The search concerns AlP (zinc blende) and asks which share of Al replaced by Ga brings its maximum zone-centre vibration frequency to 349.23 cm⁻¹, within 4.00 cm⁻¹. The answer is obtained from PBE calculations in VASP. Calculations are available only at 0, 25, 50, 75 and 100 %.

At 25 %, the starting point, the calculation gives 425.10 cm⁻¹. The value lies above the target, but with only one point the direction in which to proceed is undetermined. A run at 75 % gives 417.45 cm⁻¹. The result approached the target without reaching it, so the search continues in the same direction. At 100 % the value is 348.47 cm⁻¹. The value is thus close enough to the target of 349.23 cm⁻¹, and the search concludes. Interpolated between the calculated points, exactly 349.23 cm⁻¹ would be attained at about 99.7 %.